Calculations with PBE, run in VASP, are used to find the biaxial strain in the (0001) plane at which CdTe (wurtzite) has a volume per atom of 36.742 Å³ to within 0.070 Å³. The available settings are limited to 0, +1, +2 and +3 %.

A first run at 0 % yields 36.282 Å³. With the result too low and given that stretching a crystal usually gives it more volume, the search moves to +1 %: 36.748 Å³. This is within the tolerance, so the search ends. An exact value of 36.742 Å³ would lie at roughly +0.99 %, interpolated between runs.